### Locating a target density for NaN3 (R-3m) by varying the pressure

For NaN3 (R-3m), the aim is a density of 2.151 g/cm³, within 0.020 g/cm³, and the quantity to be varied is the pressure. The calculations were carried out at the PBEsol level in CP2K. Calculations are, however, available only at 0, 1.5, 3 and 6 GPa, so the answer must be drawn from these settings alone.

A first calculation at 3 GPa produces 2.000 g/cm³.

Because pressure raises the density, a value that is too low indicates which side of the range to explore. The next run, at 6 GPa, yields 2.151 g/cm³. As this is within the tolerance of the target, the search is complete, having required two runs in all.